We look for a crystal with a maximum gap near the Fermi level of 1.228 eV, allowing 0.060 eV. There are 10 candidates, all point defects in crystals that contain gallium. The calculations use PBE in Quantum ESPRESSO, one candidate at a time.

Earlier calculations provide the distance to the site's neighbours. The table shows it for each candidate.

```
candidate   crystal structure                      defect  mean distance to neighbours (Å)
LaGaO3                   R-3c  Zn-doped, cell of 30 atoms                            2.053
Al3GaSb2P2              P-4m2  Sn-doped, cell of 32 atoms                            2.634
AlGa2AsP2                Imm2   N-doped, cell of 30 atoms                            2.042
GaN                  wurtzite   S-doped, cell of 36 atoms                            2.302
GaP                  wurtzite                      25% Zn                            2.385
AlGa2InO6                  R3  Sn-doped, cell of 40 atoms                            2.117
Sc3GaN4                  Pmm2  Cd-doped, cell of 32 atoms                            2.333
AlGa5N6                    R3  Ge-doped, cell of 24 atoms                            1.939
Sc2GaInN4              I4/mmm  Cd-doped, cell of 32 atoms                            2.389
Al3Ga2InN6               P3m1  Sn-doped, cell of 36 atoms                            2.115
```

Earlier results for point defects in crystals that contain gallium show that a larger distance to the site's neighbours mostly goes with a smaller maximum gap near the Fermi level. We use this to choose. The calculation for Cd-doped Sc2GaInN4 comes first. It gives a maximum gap near the Fermi level of 0.266 eV. That is too low. So a crystal with a smaller distance to the site's neighbours is next: Sn-doped Al3Ga2InN6, with 2.115 Å. It gives 0.610 eV. This is too low, so we need a smaller distance to the site's neighbours. Ge-doped AlGa5N6 has 1.939 Å. Its result is 1.776 eV. Draw a straight line through the last two results. It meets the target at a distance to the site's neighbours of about 2.022 Å. So we try N-doped AlGa2AsP2, whose distance to the site's neighbours is 2.042 Å. It gives 1.016 eV. Step back over the results. The rule and the values so far bound the distance to the site's neighbours from 1.939 Å to 2.042 Å. No untried candidate fits inside these bounds. Best value reached: 1.016 eV, for N-doped AlGa2AsP2. Runs made in total: four runs.